# Crystals that contain titanium screened for a given density

Among 10 crystals that contain titanium, we looked for a crystal with a density of 7.383 g/cm³, within 0.300 g/cm³. Each candidate was calculated separately with MS2 in GPAW.

The known mean atomic mass of each candidate is given below.

```
candidate           mean atomic mass (u)
TiGeO4 (P-4m2)                      30.7
TiTaCo9W (P4mm)                     78.6
TiN (WC type)                       30.9
TiAg2WO6 (R3)                       54.3
NaTiAgWO6 (R3)                      45.9
TiSiO4 (Cmmm)                       23.3
BaSrTi2O6 (Fm-3m)                   41.7
TiGe (zinc blende)                  60.2
TiAu (CsCl type)                   122.4
TiRu (CsCl type)                    74.5
```

Previous results for crystals that contain titanium pointed to a higher density in those with a higher mean atomic mass, and this served as the guide for the search.

We started with TiN, which gave 5.255 g/cm³.

The result was below the target, and we moved to a higher mean atomic mass with TiAg2WO6 (54.3 u), which gave 7.797 g/cm³.

From the last two results, a linear estimate pointed to a mean atomic mass of about 50.5 u. Among the remaining candidates, NaTiAgWO6 was closest, with 45.9 u, and its result was 6.656 g/cm³.

After three runs, the search was stopped. The results and the search rule placed the mean atomic mass of the wanted crystal between 45.9 u and 54.3 u, and no remaining candidate had a value there. Of the crystals computed, TiAg2WO6 came closest, with 7.797 g/cm³ against the target of 7.383 g/cm³.